## Target lattice parameter a for LiAlO2 (R-3m): scan of pressure

Sought: the pressure at which LiAlO2 (R-3m) has a lattice parameter a of 2.770 Å, within 0.001 Å. Calculations with PET-MAD-S 1.6 in UPET. Runs are possible only at 0, 1.5, 3 and 4.5 GPa.

Starting at 0 GPa, the result is 2.792 Å. It is known that pressure usually shortens the lattice parameters. With the value too high, this favours 3 GPa, which gives 2.777 Å.

By a straight line through the last two runs, the target lies at about 4.4 GPa. Run at 4.5 GPa, the nearest available: 2.770 Å. The search is complete after three runs, as this result lies within tolerance.